Our goal is a maximum zone-centre phonon frequency without LO shift of 828.0 cm⁻¹, within 20.0 cm⁻¹, among 12 crystals of space group P4mm. We compute the maximum zone-centre phonon frequency without LO shift of one candidate after another with PBE in GPAW. Previous calculations supply the mean nearest-neighbour distance for all candidates, which the table shows.

| candidate | mean nearest-neighbour distance (Å) |
|---|---|
| NaAgHI | 2.50 |
| MnAlNiPd | 2.55 |
| MgTiO3 | 1.89 |
| KNaHI | 2.65 |
| Hf2Si2SeS | 2.64 |
| MoTeO6 | 1.86 |
| NaBiBr2F2 | 2.67 |
| RbNaHI | 2.68 |
| K2Ca2AsP | 3.04 |
| CsNaHI | 2.71 |
| BaPd2AsP | 2.66 |
| FeCoSiGe | 2.43 |

Among crystals of space group P4mm, a larger mean nearest-neighbour distance mostly goes with a lower maximum zone-centre phonon frequency without LO shift, according to earlier results. This guides our next pick. We begin the search with NaBiBr2F2 and obtain 281.6 cm⁻¹. Since the value lies below the target, we move to a smaller mean nearest-neighbour distance and take MgTiO3, at 1.89 Å. It yields 820.0 cm⁻¹. With this crystal the search is complete after two runs, since it is the one we are looking for.